The aim of this part was to find the strain along [0001] under uniaxial stress at which the volume per atom of TiSiC2 (P6_3mc) reached 11.51 Å³, within 0.01 Å³. To answer this, calculations were run with PBEsol in GPAW. Calculations could be done only for the settings -1.6, -0.8, 0, +0.8 and +1.6 %, and no values between or beyond these were available.

The first run, at 0 %, gave 11.59 Å³. At this point the value was too high. From physics, stretching a crystal usually gives it more volume. Following this, -1.6 % was run next and gave 11.51 Å³. The result was within the tolerance, and the search ended here after two runs.